Which of 13 crystals of space group Amm2 reaches a mean nearest-neighbour distance of 2.2171 Å, within 0.0300 Å? To answer this, the mean nearest-neighbour distance is computed with r2SCAN in VASP for one candidate at a time. The following table lists the known mean atomic mass of each candidate.

<table>
<tr><th>candidate</th><th>mean atomic mass (u)</th></tr>
<tr><td>Nb3B2C</td><td>52.06</td></tr>
<tr><td>Hf3Nb5C5N3</td><td>68.88</td></tr>
<tr><td>ZrSi3Ge2C2</td><td>43.10</td></tr>
<tr><td>CdAu2GeS4</td><td>88.40</td></tr>
<tr><td>TaW2N3</td><td>98.44</td></tr>
<tr><td>Sc2Al3GaN6</td><td>27.05</td></tr>
<tr><td>AlGa3SbAs3</td><td>72.83</td></tr>
<tr><td>Cs5KS6</td><td>74.67</td></tr>
<tr><td>Ti2SnPbO6</td><td>51.76</td></tr>
<tr><td>TiWMoSi3</td><td>68.65</td></tr>
<tr><td>MgSiP2O8</td><td>20.19</td></tr>
<tr><td>Zn2Cu4SiGeSe8</td><td>69.84</td></tr>
<tr><td>Ta3Nb3Al4</td><td>92.95</td></tr>
</table>

Since, among crystals of space group Amm2, the mean nearest-neighbour distance has mostly been larger where the mean atomic mass is higher, the workflow takes this into account when choosing the next candidate.

The search starts with Ti2SnPbO6, and the calculation gives 1.9540 Å. The result falls short of the target, so the search moves to Hf3Nb5C5N3, whose mean atomic mass of 68.88 u is higher. It gives 2.2248 Å. With this value the crystal meets the requirement, and no further candidates need to be calculated.